# Selecting from crystals of four elements by formation energy

Target: a formation energy of −2.595 eV/atom ± 0.090 eV/atom, sought among 12 crystals of four elements. Each candidate is a separate PBE calculation in Quantum ESPRESSO.

Values of volume per atom from earlier calculations are listed for every candidate below.

```
candidate    structure  volume per atom (Å³)
Hf2CoPt3Si4      P-4m2                  15.4
Li2TiWO6            R3                  10.4
Na2TaNbO6          R-3                  12.2
Cd4B3SbO10          Cm                  12.8
LiSiBO4            I-4                   9.7
TiVW2C2             Pm                  12.2
Li2TaCo3O8        R-3m                   9.9
CsNiP3O9            R3                  16.5
BaSrHf2O6        I-42m                  14.5
AlGa5Sb3As3       P3m1                  26.8
LiAlW2O8            P2                  10.6
LiAg2SbI6         P4/m                  38.4
```

For crystals of four elements, earlier results link a larger volume per atom to a higher formation energy in most cases, so candidates were chosen with this in mind.

Starting with Li2TiWO6, the calculated formation energy is −2.469 eV/atom. As the result exceeds the target, the next candidate has a smaller volume per atom. LiSiBO4 (9.7 Å³) yields −2.577 eV/atom. This crystal meets the target within the tolerance, and the search finished after two runs.